### Identification of a crystal with a specified effective electron mass among crystals of space group R3m

Among 13 crystals of space group R3m, a crystal is sought whose effective electron mass is 0.52 mₑ, to within 0.01 mₑ. For this purpose the effective electron mass is calculated candidate by candidate with RPBE using SIESTA. The geometries had been obtained in advance by relaxation with PBEsol.

For each candidate, the minimum direct gap has already been calculated. The values are given below.

```
candidate	minimum direct gap (eV)
Mg3AlInO6	2.911
GaInCdO4	0.868
MgCd3Se3S	1.277
Al2Ga5As6P	1.172
SiC	3.007
MgZn3CdTe5	1.384
MgCd3Hg3Te7	0.421
MgZn3CdSe5	1.395
Si9Ge5	0.983
AlGa2In2P5	1.135
AlGa6As4P3	1.189
Y2Sc2InN5	1.242
MgGaInO4	2.404
```

In earlier results for crystals of space group R3m, the effective electron mass mostly rises with the minimum direct gap, a larger minimum direct gap going with a larger effective electron mass. This trend guides the selection.

For the first candidate, MgZn3CdSe5, the calculation gives 0.13 mₑ. Since the value falls short of the target, a candidate with a larger minimum direct gap is chosen, namely SiC (3.007 eV). The calculation yields 0.52 mₑ. With this, the crystal that was sought has been found.